At which strain along [110] under uniaxial stress does the volume per atom of VO2 (rutile) reach 9.799 Å³, within 0.010 Å³? Calculations with r2SCAN in the unnamed plane-wave code can answer this. Runs were possible at a fixed set of settings only. These were -1, 0, +1 and +2 %.

At 0 %, the calculation gives 9.724 Å³. The search tries +1 % next and gets 9.794 Å³. The reason for this choice is simple. The value was too low, and stretching a crystal usually gives it more volume. The target is reached, and the search ends after two runs.